Target: a formation energy of −0.3380 eV/atom within 0.0100 eV/atom, among 10 crystals of space group I-4m2. Each candidate was calculated individually with r2SCAN+D3(BJ) using GPAW 26.7.0.

The candidates and their mean nearest-neighbour distances, as obtained in earlier calculations, are as follows.

| candidate | mean nearest-neighbour distance (Å) |
|---|---|
| Ge2CO2 | 1.833 |
| AlSb | 2.806 |
| Ga3SbP2 | 2.427 |
| Al3SbAs2 | 2.499 |
| In3As2P | 2.590 |
| Al2GaAs2P | 2.411 |
| Al2InAs2P | 2.449 |
| Ga3As2P | 2.410 |
| Al3As2P | 2.412 |
| Al2BAs2P | 2.255 |

Within crystals of space group I-4m2, earlier results link a larger mean nearest-neighbour distance to a higher formation energy in most cases. The candidates were chosen on this basis.

The first candidate is Al3As2P, with a formation energy of −0.6417 eV/atom.

The value lies below the target. AlSb, whose mean nearest-neighbour distance is larger at 2.806 Å, was calculated next and gives 0.1029 eV/atom.

From a straight line through the previous two results, the target corresponds to a mean nearest-neighbour distance of about 2.573 Å. In3As2P, at 2.590 Å, is nearest among those left. Its result is −0.3709 eV/atom.

The search ended without a match. From the results obtained and the selection rule, the target crystal is expected to have a mean nearest-neighbour distance between 2.590 Å and 2.806 Å, but none of the untried candidates falls in this interval. The closest value was obtained for In3As2P, at −0.3709 eV/atom.